Task: find the biaxial strain in the (11-20) plane that brings the volume per atom of PtSb (NiAs type) to 22.140 Å³ (tolerance 0.040 Å³). Method: PBE, program: CP2K. Runs can be carried out at -2, -1, 0, +1 and +2 % and at no other setting.

A first calculation at 0 % returns 21.793 Å³. The current result is too low. It is known that stretching a crystal usually gives it more volume. The search therefore moves to +1 %, which yields 21.969 Å³. Fitting a straight line to the last two runs gives roughly +2.0 %. The closest setting is +2 %, where the value is 22.129 Å³. This meets the target 22.140 Å³ within the tolerance. The search ends, having taken three runs.